## Finding the biaxial strain in the (111) plane that gives YN (rock salt) a chosen band gap

Problem: find the biaxial strain in the (111) plane for which the calculated band gap of YN (rock salt) lies within 0.005 eV of 0.881 eV. Method: RS-DDH, in VASP. Before these calculations, the structures were relaxed with a different method, HSE06. Only the following settings are available for runs: -1.5, -1, -0.5 and 0 %.

A first calculation at -1 % yields 0.815 eV. We are below the target and do not yet know in which direction the value rises, so a second run is made at -0.5 %. It yields 0.848 eV. If the value changes linearly, the target lies at about 0.00 %. So we take 0 %, the nearest setting, and find 0.878 eV. That is within the tolerance, and the search is complete.

The following table gathers each run mentioned above, arranged in the order in which it was made.

| strain (%) | band gap (eV) |
|---|---|
| -1 | 0.815 |
| -0.5 | 0.848 |
| 0 | 0.878 |